### Finding the right biaxial strain in the (010) plane for the strain normal to the plane of W3MoSe8 (Pmm2)

At what biaxial strain in the (010) plane does the strain normal to the plane of W3MoSe8 (Pmm2) reach 0.75 %, within 0.08 %? Calculations with PBE+D3(BJ) in GPAW answer the question. Runs were possible at a fixed set of values, namely -2, -1, +1 and +2 %.

The first run, at +1 %, gives −0.38 %. The value stands too low at this point. Because a crystal that is stretched in a plane usually gets thinner across it, the right move is clear. The search goes to −1 %. There it finds 0.39 %. The last two runs define a straight line. It hits the target at roughly −1.9 %. At −2 %, the nearest setting, the value is 0.79 %. It lies within the tolerance of the target. No further run is needed.

The table below lists every run described above, in the order in which it was made.

| strain (%) | normal strain (%) |
|---|---|
| 1 | −0.38 |
| −1 | 0.39 |
| −2 | 0.79 |